At what thickness of a hydrogen-capped film with (111) faces does Si (diamond) have a band gap of 1.43 eV, to within 0.03 eV? I find out with calculations in VASP, using PBE. For this question I am restricted to runs at 6.3, 9.5, 12.6 and 15.8 Å.

At 9.5 Å the result is 1.14 eV. That is too low, and one run does not show which way to go, so I make a second run at 6.3 Å. It gives 1.43 eV. This is within the tolerance, so I stop here.